## Selecting from crystals of three elements by Debye temperature

Among 11 crystals of three elements, one with a Debye temperature of 230.10 K, within 20.00 K, is sought. Candidates are calculated one at a time with PBEsol in the unnamed code.

The volume per atom of the candidates, taken from earlier calculations, is listed below.

```
candidate     structure  volume per atom (Å³)
Ba3GaO5          I4/mcm                 16.66
AgAsN2            I-42d                 12.65
Hg3PbTe4          P-43m                 37.46
WMo3N4            P-3m1                  9.85
GaIn2P3            Imm2                 23.51
Mo3As2P           P-62c                 15.25
Li9BiSb2           Immm                 17.50
YAl4N5           I4/mmm                  9.89
HfRhBi     half-Heusler                 21.26
Hf2PC             P-3m1                 14.80
TaW2N3            P-62m                 10.24
```

Earlier results for crystals of three elements show that those with a larger volume per atom mostly have lower values of Debye temperature. This guides the choice.

Calculated first, WMo3N4 gives 703.14 K. This is above the target. A candidate with a larger volume per atom should help, and GaIn2P3 has one, at 23.51 Å³. Its result is 330.34 K. This is more than the target, which points toward a larger volume per atom. Hg3PbTe4, with 37.46 Å³, gives 75.74 K. After three runs, the search ends without a match. The volume per atom sought lies between 23.51 Å³ and 37.46 Å³, and none of the remaining candidates has a value there. The nearest was GaIn2P3's, at 330.34 K.